Among 13 films that contain antimony, we looked for a crystal whose electron affinity came to 4.396 eV, to within 0.040 eV, running r2SCAN in VASP 6.6.1 for one candidate at a time. Earlier calculations had already given us the band gap of all the candidates. They are listed here.

```
candidate           crystal structure    film  band gap (eV)
In3Sb2As(100)                   I-4m2   9.0 Å          0.871
Al2GaInSb2P2(010)                  Cm   4.1 Å          1.899
Ga4BSb2As3(11-20)                 R3m   6.0 Å          0.235
Ga2SbAs(11-20)                   P3m1   6.2 Å          0.704
AlIn2Sb3(100)                   I-4m2   4.5 Å          1.341
Al2SbP(11-20)                     R3m  12.4 Å          0.890
AlSb(11-20)                  wurtzite   6.5 Å          0.853
Na3SbS4(001)                    I-43m  17.8 Å          2.502
Al2GaInSbAs3(010)                  Cm   4.2 Å          1.958
AgSbSe(010)                      Pnma   4.3 Å          0.520
AlGa2In2Sb5(11-20)                R3m   6.8 Å          0.346
In3SbAsP(010)                      Cm   6.5 Å          0.683
Al3Ga2Sb4P(11-20)                 R3m   4.2 Å          1.707
```

Earlier work on films that contain antimony had shown that a larger band gap mostly meant a smaller electron affinity, so we chose accordingly. The first candidate was Na3SbS4(001), and its electron affinity came out as 3.968 eV. To bring the value up, the next pick had a smaller band gap. It was Al2GaInSb2P2(010), whose band gap was 1.899 eV, and the result was 3.623 eV. The result for Al2GaInSb2P2(010) moved away from the target, against the rule of thumb, so band gap was not all that mattered. We went on with the search. Since the result was below the target, we moved to a smaller band gap and took In3SbAsP(010) (0.683 eV), which gave 4.418 eV. That matched the target of 4.396 eV, and the search ended after three runs.